Crystals of four elements screened for band gap

Among 10 crystals of four elements, I searched for one with a band gap of 0.399 eV, within 0.070 eV. The calculations used PBE in GPAW, one candidate per run. The structures were not relaxed with the method used here. That step was done with r2SCAN. The mean atomic mass is already known for each candidate. Here it is:

| candidate | mean atomic mass (u) |
|---|---|
| MgCd2Te2Se (Cm) | 97 |
| Sr2HfTiO6 (Amm2) | 50 |
| Zn2Cd3HgTe6 (Cm) | 120 |
| LuPb2AsO6 (P4/mmm) | 76 |
| SrZrAl2O6 (P4/mmm) | 33 |
| BeAl2P2S (P-6m2) | 26 |
| TiCuPtW (P4mm) | 123 |
| TaNbSb2O10 (Pm) | 48 |
| ZrTiSi2Ge2 (P2) | 57 |
| ZrV2W3Si3 (Amm2) | 92 |

The choice was guided by earlier results for crystals of four elements. In those, a higher mean atomic mass mostly came with a smaller band gap. MgCd2Te2Se came first. Its band gap is 1.046 eV. Too high, so I picked TiCuPtW, whose mean atomic mass is higher at 123 u. Its result is 0.000 eV. A straight line through the last two points suggests a mean atomic mass of about 113 u. So I took Zn2Cd3HgTe6, at 120 u, the closest remaining match. That gives 0.427 eV. That settles it, after three runs in total.